Which share of In replaced by Al gives InN (wurtzite) a mean nearest-neighbour distance of 1.932 Å? We accept results within 0.006 Å. The calculations use the unnamed code with PBE. The choice is limited to 0, 16.7, 66.7, 83.3 and 100 %. A run at a setting in between is not possible.

Our first calculation is at 100 %. It yields 1.903 Å. The first setting lies at the end of the range. Its value is too low. So the search continues on the one side that is left, with 83.3 %. This gives 1.920 Å. Fit a straight line to the last two points. It predicts the target at about 72 %. So we try 66.7 %, which gives 1.951 Å. We end with the pair 66.7 % and 83.3 %. They are neighbours, and their results lie on either side of 1.932 Å. Neither is within the tolerance. The closer one is 83.3 %, at 1.920 Å. Along a straight line between the two results, the target would be reached at about 77 %.